The minimum direct gap of SiGe (zinc blende) should come to 2.1 eV, within 0.1 eV. Calculations in GPAW with LDA show at which thickness of a hydrogen-capped film with (110) faces this happens. The geometries are those relaxed beforehand with PBE. Runs are possible only at 4, 7.9, 11.9 and 15.8 Å.

Starting at 11.9 Å, the calculation returns 0.9 eV. The value lies below the target, and a single point gives no direction. We therefore try 7.9 Å and get 1.2 eV. The result moves closer but still misses the target. A run further on, at 4 Å, gives 2.1 eV. That is within the tolerance. The search ends after three runs.